Searching crystals that contain titanium for a given formation energy

Here the task is to find, among 9 crystals that contain titanium, a crystal whose formation energy is -1.619 eV/atom, with a tolerance of 0.100 eV/atom. Each candidate is calculated separately with PBE, running GPAW. I start from the volume per atom of the candidates, which is known from earlier calculations:

<table>
<tr><th>candidate</th><th>structure</th><th>volume per atom (Å³)</th></tr>
<tr><td>HfTiSi2Ge2</td><td>C2</td><td>16.2</td></tr>
<tr><td>TiPd2PtSi4</td><td>Pm</td><td>15.3</td></tr>
<tr><td>SrTiNi2Sb2</td><td>R3m</td><td>21.6</td></tr>
<tr><td>TiS6N2</td><td>Fdd2</td><td>31.7</td></tr>
<tr><td>Hf3TiO8</td><td>P4/mmm</td><td>10.7</td></tr>
<tr><td>TiTa2</td><td>P-3m1</td><td>17.9</td></tr>
<tr><td>Ti2PtWSi4</td><td>Pm</td><td>15.1</td></tr>
<tr><td>HfTi5N6</td><td>P-6m2</td><td>10.0</td></tr>
<tr><td>LaTiSO2</td><td>P4/mmm</td><td>15.4</td></tr>
</table>

For crystals that contain titanium, I know from earlier results that the formation energy mostly rises with the volume per atom. Where I need a higher formation energy, I pick a candidate whose volume per atom is larger. The first candidate is Ti2PtWSi4. It gives -0.412 eV/atom. The result is too high. The next candidate should have a smaller volume per atom, so I take HfTi5N6, with 10.0 Å³, and obtain -1.572 eV/atom. That meets the target -1.619 eV/atom within the tolerance, so the search ends with this crystal.